I want to find which of 11 films that contain lithium has an ionisation energy of 5.21 eV, within 0.10 eV. I calculate the ionisation energy for one candidate at a time with HSE06@PBE in GPAW. The crystal structures had been relaxed with PBEsol before these calculations. The band gap for every candidate is known from previous runs. Here they are:

| candidate | crystal structure | film | band gap (eV) |
|---|---|---|---|
| LiGaS2(10-10) | P-3m1 | 15.3 Å | 2.27 |
| LiAlS2(11-20) | P3m1 | 9.4 Å | 3.38 |
| Li3AlGa2O6(010) | C2/m | 13.0 Å | 4.43 |
| Li2SnN2(10-11) | P-3m1 | 10.0 Å | 1.89 |
| NaLiS2(010) | C2/m | 6.9 Å | 2.01 |
| Li2CdSiO4(100) | C2/m | 9.6 Å | 3.38 |
| LiMgN(101) | P4_2/mmc | 5.8 Å | 2.09 |
| Li2GeO3(110) | Cmc2_1 | 9.5 Å | 5.26 |
| Li2ZnGeO4(010) | C2/m | 5.8 Å | 4.46 |
| Li2Te(111) | antifluorite | 11.2 Å | 3.49 |
| LiI(001) | rock salt | 11.8 Å | 5.20 |

I go by a trend among films that contain lithium: a larger band gap usually comes with a higher ionisation energy.

For Li2SnN2(10-11), the first candidate, the result is 3.95 eV.

Too low. I moved to LiAlS2(11-20), whose band gap is larger (3.38 eV), and got 6.72 eV.

Linear estimate: band gap about 2.57 eV. Nearest remaining: LiGaS2(10-10), 2.27 eV. Result: 6.86 eV.

I expected LiGaS2(10-10) to come closer, but it moved away. The band gap does not tell the whole story. To bring the value down I chose NaLiS2(010), whose band gap of 2.01 eV is smaller. Its result is 5.22 eV.

That matches 5.21 eV within tolerance, so I have my crystal.